Which of 8 crystals of space group P-4m2 that contain phosphorus has a band gap of 0.970 eV, within 0.040 eV? The band gap is calculated for one candidate at a time with PBE+D3(BJ) in GPAW. The following table gives the mean atomic mass of every candidate, which is known in advance.

| candidate | mean atomic mass (u) |
|---|---|
| In2SbP | 95.59 |
| Al3InAs2P2 | 50.94 |
| B2SbP | 43.59 |
| Ga2AsP | 61.34 |
| Al2AsP | 39.96 |
| Ga2SbP | 73.05 |
| Al2SbP | 51.67 |
| GaInP2 | 61.62 |

The choice of candidates is guided by earlier results for crystals of space group P-4m2 that contain phosphorus: there, a higher mean atomic mass mostly comes with a smaller band gap.

The search begins with Al3InAs2P2, which gives 1.296 eV. Since the value is too high, a candidate with a higher mean atomic mass is chosen next. This is GaInP2, whose mean atomic mass is 61.62 u, and its result is 0.948 eV. The search is complete after two runs, because this crystal matches the target within the tolerance.